For ZrSiO4 (R-3m), which pressure brings the volume per atom to 22.89 Å³, within 0.07 Å³? We calculate it with PET-OMat-S, using UPET. The available runs are at 0, 2, 4 and 6 GPa only.

At 6 GPa the result is 21.53 Å³. The current value is too low, and pressure lowers the volume per atom. So the next run uses 4 GPa. The result is 21.93 Å³.

A straight line through the last two runs reaches the target at about -0.8 GPa. The nearest available setting is 0 GPa, and it gives 22.85 Å³. The result matches 22.89 Å³ within the tolerance, which ends the search after three runs.